## Finding the biaxial strain in the (100) plane at which TaW3S8 (Cm) has a given volume per atom

The task is to find the biaxial strain in the (100) plane at which TaW3S8 (Cm) has a volume per atom of 17.151 Å³. A deviation of 0.050 Å³ is allowed. Each run is a calculation with GFN1-xTB, done in tblite 0.8.0. A calculation is possible at -2, -1, 0, +1 and +2 %, but at no other setting.

The first run is at 0 %. It gives 16.589 Å³. The value so far is too low. We know that stretching a crystal usually gives it more volume. So the next setting is +1 %, on the side this points to. It gives 16.860 Å³. Fit a straight line to the last two points. The target falls at about +2.1 %. So the next run is at +2 %. It gives 17.133 Å³. The target of 17.151 Å³ is reached within the tolerance. The search ends after three runs.

The next table sums up every run described above. The order is the order of the runs.

| strain (%) | volume per atom (Å³) |
|---|---|
| 0 | 16.589 |
| 1 | 16.860 |
| 2 | 17.133 |